This entry tracks a search over biaxial strain in the (001) plane for MgSiAs2 (I-42d). The target is a minimum direct gap of 2.0 eV within 0.1 eV, and each run uses B3PW91 in VASP 6.6.1. We can run at -3, -1.5, 0, +1.5 and +3 %, with nothing in between.

A first run is made at 0 % and gives 2.3 eV. The value lies above the target. Since one run cannot tell which direction helps, a second is made at −3 %, with 2.6 eV.

A straight line through the last two runs reaches the target near +3.0 %. The nearest available setting is +3 %, which gives 2.0 eV. Close enough to 2.0 eV. Done after three runs.

For reference, here are the runs above in the sequence they were carried out.

| strain (%) | minimum direct gap (eV) |
|---|---|
| 0 | 2.3 |
| −3 | 2.6 |
| 3 | 2.0 |